## TiRuO4 (P-42_1m): setting the in-plane stress by way of the biaxial strain in the (100) plane

Here the task is to find which biaxial strain in the (100) plane gives TiRuO4 (P-42_1m) an in-plane stress of -2.11 GPa, within 0.20 GPa, and PBEsol calculations in VASP do the work. Now, runs can be done at -1, -0.5, +0.5 and +1 %, but not at any other setting.

Beginning at +1 %, the result is 2.25 GPa. The value so far is too high, and since more stretching needs more tensile stress, the next setting to try is +0.5 %, which gives 1.13 GPa. Following a straight line through the last two results lands us near -0.95 %. Running at the closest setting, -1 %, we get -2.15 GPa. So we have hit the target of -2.11 GPa within the tolerance, and it took three runs in total.